# Worked exercise: setting the volume per atom of AlGa7As5P3 (Pm) through the biaxial strain in the (001) plane

Task: find the biaxial strain in the (001) plane that gave AlGa7As5P3 (Pm) a volume per atom of 22.371 Å³, to within 0.070 Å³. The calculations were done with PBEsol in VASP. The available settings were -2, -1, 0, +1 and +2 %, and no calculations were made between or beyond them.

Starting at −1 %, we found 21.367 Å³. The result so far was too low. Since stretching a crystal usually gives it more volume, the next run used 0 %, which gave 21.698 Å³. Treating the last two results as lying on a straight line gave an estimate of about +2.0 %, so the next run was made at +2 %, yielding 22.370 Å³. The result was close enough to 22.371 Å³, within the tolerance, and the search stopped here.